# Candidates among crystals that contain zinc for a wanted formation energy

The question was which of these 16 crystals that contain zinc has a formation energy of -0.459 eV/atom, give or take 0.090 eV/atom. I ran the candidates one by one with r2SCAN in VASP 6.6.1.

Earlier calculations give the volume per atom for each candidate:

```
candidate     structure  volume per atom (Å³)
MgZn2SnO4          C2/m                11.777
Zn2BeS3            Imm2                17.715
LaScZnO4           I4mm                12.684
MgZnMo2O8            P2                10.901
LiZnGa2            P2/m                15.502
Cu2ZnSnS4          Ama2                19.984
ZnHgSe2            P3m1                26.070
MgZnPbSe3          P3m1                28.635
ZnPt3O6            Cmmm                11.294
ZnSn3          P6_3/mmc                24.301
CsZnAs3O6            R3                18.530
Sc4Zn2CuIr         R-3m                17.601
CaZn2CdO4          P3m1                14.379
Zn3SiGe2C3S3       P31c                14.725
ZnCdO2             P3m1                14.060
Zn2CdHgS4            Cm                22.517
```

Earlier results help here. For crystals that contain zinc, those with a larger volume per atom mostly show a higher formation energy. So the volume per atom guides the search. First up was CsZnAs3O6. The result was -1.455 eV/atom. That falls short. A crystal with a larger volume per atom should help, so I ran ZnHgSe2, whose volume per atom is 26.070 Å³. It gave -0.507 eV/atom. That matches -0.459 eV/atom within the tolerance. This is the one. It took two runs.